**Finding the right strain along [001] under uniaxial stress for a chosen density in IrWO6 (P4/mmm)**

At which strain along [001] under uniaxial stress does the density of IrWO6 (P4/mmm) reach 7.11 g/cm³, within 0.01 g/cm³? Calculations with r2SCAN in VASP can answer this. Runs were possible at a fixed set of settings only. These were -2.4, -1.2, 0, +1.2 and +2.4 %.

At 0 %, the calculation gives 7.24 g/cm³.

The current value is too high. Here the physics helps, since stretching a crystal usually lowers its density. The next setting is therefore +1.2 %. It gives 7.17 g/cm³.

A linear estimate from the last two results points to about +2.2 %. We run the closest setting, +2.4 %, and get 7.10 g/cm³.

The target is reached, and the search ends after three runs.